The question addressed was which of 12 crystals of three elements attains a minimum direct gap of 4.422 eV, within 0.200 eV. The minimum direct gap was calculated successively for single candidates, using HSEsol with VASP. Prior to these calculations, the structures were relaxed with r2SCAN.

The following table lists the candidates together with their known mean atomic mass.

| candidate | mean atomic mass (u) |
|---|---|
| HfSnC2 (P-4m2) | 80.31 |
| In2AsP (R3m) | 83.88 |
| TiMnO3 (R3c) | 30.16 |
| TaVO5 (P2_1/m) | 44.56 |
| Cu2AgBr3 (Cmcm) | 79.11 |
| BiVO4 (I4_1/amd) | 53.99 |
| GaIn2As3 (P3m1) | 87.35 |
| ScNbO4 (P2/c) | 33.64 |
| Mg3Ti2O7 (Cmc2_1) | 23.39 |
| TaNO (P2_1/c) | 70.32 |
| Ge3Te2Se (I4/mmm) | 92.01 |
| Ga2AsP (P3m1) | 61.34 |

For crystals of three elements, it was found earlier that the minimum direct gap is mostly smaller where the mean atomic mass is higher. This trend is used in selecting candidates.

For HfSnC2, calculated first, the result was 1.914 eV.

A result below the target was obtained, so TaVO5 was selected, having a lower mean atomic mass of 44.56 u. The calculation gave 3.193 eV.

The value falls short of the target. Accordingly, Mg3Ti2O7, whose mean atomic mass is lower at 23.39 u, was calculated next and yielded 4.426 eV.

The target of 4.422 eV is thus met within the tolerance, and the search is concluded after three runs.